We want to find the share of Se replaced by Te at which PdSbSe (P2_13) has a lattice parameter a of 6.422 Å, give or take 0.010 Å. To get there, we run PBEsol in VASP. The runs are limited to 0, 25, 50, 75 and 100 %, with nothing in between.

At 75 %, the result is 6.481 Å. That's too high, and from one run we can't tell which way to go, so we try 25 %. It gives 6.372 Å. A straight line through the last two runs hits the target at about 48 %. The nearest setting we can use is 50 %, which gives 6.428 Å. That lands inside the tolerance around the target of 6.422 Å, so we stop.